This page records a search among 13 crystals that contain barium for a band gap of 6.6 eV (tolerance 0.2 eV). Each candidate was calculated individually with PBEsol as implemented in FLEUR. Structural relaxation was carried out beforehand with r2SCAN, and the resulting structures were used without further change. The following table gives the previously known mean atomic mass for every candidate.

| candidate | structure | mean atomic mass (u) |
|---|---|---|
| Ba3PdO4 | I4/mmm | 72.8 |
| Ba2TaInO6 | Fm-3m | 66.6 |
| BaTiO3 | R3m | 46.6 |
| BaNi2As2 | I4/mmm | 80.9 |
| Ba2ScTaO6 | Fm-3m | 59.7 |
| Ba2ZrTiO6 | Fm-3m | 51.0 |
| Ba2Au2CS | P-6m2 | 118.8 |
| Ba2PdPbO4 | I4/mmm | 81.5 |
| BaRuO3 | cubic perovskite | 57.3 |
| BaLiF3 | cubic perovskite | 40.3 |
| Ba3PbO | Pm-3m | 127.0 |
| Ba2TiPbO6 | Fm-3m | 62.6 |
| BaMg2Sb2 | P-3m1 | 85.9 |

Within crystals that contain barium, the mean atomic mass and the band gap have mostly moved in opposite directions in earlier results, those with a higher mean atomic mass having a smaller band gap. The next candidate is chosen accordingly.

The first candidate is Ba2TaInO6, whose band gap comes out as 4.3 eV.

To raise the result, a candidate with a lower mean atomic mass is needed. BaLiF3, at 40.3 u, gives 6.6 eV.

Since the value is within the tolerance, this crystal is identified as the one sought, and no further candidates need to be examined.